At which biaxial strain in the plane normal to [001] does ZrSeO (P4/nmm) attain a band gap of 0.50 eV, within 0.02 eV? The question was addressed by a series of PBEsol calculations in the unnamed code. Of all conceivable settings, runs are possible only at -1.84, 0, +1.14 and +4.37 %.

The search was started at 0 %, where a value of 0.42 eV was obtained.

The value falls short of the target, and with a single point the direction of change is unknown. A second calculation at +1.14 % gave 0.50 eV.

The target is thus reached at +1.14 %, with 0.50 eV, after two runs.